Calculations with PET-OMat-S+D3(BJ), run in UPET, are used to find the share of Hf replaced by Zr that gives HfSe2 (CdI2 type) a mean nearest-neighbour distance of 2.6817 Å within 0.0020 Å. Runs may be made at 0, 25, 50, 75 and 100 %. No other settings are possible.

The search begins at 100 %, with a result of 2.6871 Å. The first value, obtained at the extreme setting, exceeds the target. Only one side is left open, and the next run, with 50 %, gives 2.6716 Å.

The last two runs, joined by a straight line, point to about 83 %. At 75 %, the nearest setting available, the result is 2.6761 Å. Result: no setting found. The target (2.6817 Å) lies between the values from 75 % and 100 %, two neighbouring settings, and both miss the tolerance. The closest value is 2.6871 Å, from 100 %. A linear estimate between them gives about 88 %.